The question here is at which pressure the maximum zone-centre phonon frequency without LO shift of LaVO4 (I4_1/amd) reaches 884 cm⁻¹, within 2 cm⁻¹. We answer it with PBEsol calculations in the unnamed plane-wave code. Keep in mind that runs are possible only at 0, 1.5, 3 and 4.5 GPa, and at no other setting.

We begin at 0 GPa, which gives 870 cm⁻¹. Starting at the edge of the available settings gave a value below what we want. Nothing lies past that edge, so the search can only continue inward, with 1.5 GPa. That run gives 879 cm⁻¹. A straight line through the last two runs reaches the target at about 2.3 GPa. The nearest setting we can use is 3 GPa, and it gives 888 cm⁻¹. There is no setting left to try. Between 1.5 GPa and 3 GPa, which are neighbours, the result passes 884 cm⁻¹, but both runs fall outside the tolerance. We report 3 GPa as the closest, with 888 cm⁻¹, and note that a straight line between the two results gives about 2.3 GPa.